Among 12 crystals of space group Im-3m, we want the one that reaches a density of 8.83 g/cm³, within 0.30 g/cm³. We compute the density with PBE in CP2K, one crystal after another. For each candidate, the mean atomic mass is already known. Here it is:

| candidate | mean atomic mass (u) |
|---|---|
| Hg4Pt | 199.49 |
| Ba4Zr3HfO12 | 59.67 |
| Zr4Co7Ge6 | 71.37 |
| Ti3AlRh4 | 72.78 |
| Ag4Pt | 125.31 |
| Ta4Al3Ru | 113.23 |
| Al4Ni3Rh | 48.36 |
| Ba4TiSn3O12 | 57.27 |
| Cs4I3Br | 124.03 |
| TeS3 | 55.95 |
| GeAs3 | 74.35 |
| Ba4Zr3TaO12 | 59.80 |

Here the mean atomic mass helps us. For crystals of space group Im-3m, earlier results show that a higher mean atomic mass mostly means a higher density, so we pick candidates accordingly.

1. Our first calculation, for Hg4Pt, gives a density of 12.74 g/cm³.
2. Since we're above the target, we try Ag4Pt, with its lower mean atomic mass of 125.31 u. It gives 9.03 g/cm³.

That matches what we want, so this crystal is our answer.